Which of 14 crystals of space group P-1 that contain sulfur has a volume per atom of 29.7 Å³, within 0.7 Å³? To answer this, we calculated the volume per atom of the candidates one at a time, with PET-MAD-S 1.6+D3(BJ) in UPET 0.3.1.

The mean atomic mass of every candidate is already known and is listed in the table below.

```
candidate    mean atomic mass (u)
H6C14SN2OF2                  11.1
Bi6Te3Se4S2                 134.4
As2S3                        49.2
H15C14SO                      7.5
ReSeS                        99.1
Zr3Se2S4                     62.2
H5C4SNO4                     10.9
H6C13S4                      12.6
Hg4Se3S                     133.9
H2C6S2I2O                    31.4
H2C9S2N2Cl2                  16.1
Re3S4Cl                      90.3
P2S3                         31.6
H5C9SClO                     11.6
```

Within crystals of space group P-1 that contain sulfur, earlier results show the mean atomic mass and the volume per atom rising together for the most part, with a higher mean atomic mass mostly meaning a larger volume per atom, and this informed the order of the search. The first candidate was P2S3, whose volume per atom came out as 22.8 Å³. The result was too low. We therefore chose a candidate with a higher mean atomic mass, Zr3Se2S4 with 62.2 u, and obtained 23.7 Å³. This is too low, so we turned next to a crystal with a higher mean atomic mass, namely ReSeS, whose mean atomic mass is 99.1 u. It gave 19.6 Å³. With ReSeS, the result moved away from the target instead of toward it, a reminder that the mean atomic mass does not decide everything. The search continued. With the value below the target, we moved to Bi6Te3Se4S2, whose mean atomic mass of 134.4 u is higher, and found 30.1 Å³. That matches the target of 29.7 Å³, and the search was complete.